The density of MoSiGe (Cmcm) is to be brought to 7.684 g/cm³, within 0.020 g/cm³. The required biaxial strain in the (010) plane is found by runs with PBE, done in GPAW. Available settings: -2, -1, 0, +1 and +2 %. No other settings can be run.

The first run is made at +1 %. It gives 7.405 g/cm³. The present value is too low. The side to search is set by a known relation: stretching a crystal usually lowers its density. Accordingly 0 % is used. It yields 7.524 g/cm³. From a linear estimate, the target is expected near −1.3 %. So −1 % is used, as the closest setting. The result is 7.642 g/cm³. The last change helped, but not enough. So the search goes further, to −2 %. There, 7.759 g/cm³ is found. The target of 7.684 g/cm³ is bracketed by −2 % and −1 %. These settings are neighbours, so nothing lies between them. Neither result is within the tolerance. −1 % gives the closest value, 7.642 g/cm³. The estimate from a straight line between the two is about −1.4 %.